## Band gap among crystals of space group P2_1/m

We search 9 crystals of space group P2_1/m for a band gap of 6.970 eV, within 0.200 eV. The calculations use HSE06 in VASP 6.6.1. One candidate is done at a time. The atomic positions and cells were relaxed with r2SCAN before this step. The table gives the mean atomic mass, known for all candidates.

| candidate | mean atomic mass (u) |
|---|---|
| Si5Sn | 43 |
| TaVO5 | 45 |
| HfTiSe4 | 90 |
| SiSn2N4 | 46 |
| GeSn2N4 | 52 |
| SrTiO3 | 37 |
| In6Se7 | 96 |
| CsPH2O4 | 29 |
| Si3Ge | 39 |

Earlier data on crystals of space group P2_1/m help here. Those with a higher mean atomic mass tend to have a smaller band gap. So the mean atomic mass points to the next candidate. Start with Si3Ge. Result: 0.884 eV. The result is below the target. So the next pick is CsPH2O4, with a lower mean atomic mass of 29 u. It gives 7.105 eV. This crystal matches the target 6.970 eV. The search stops after two runs.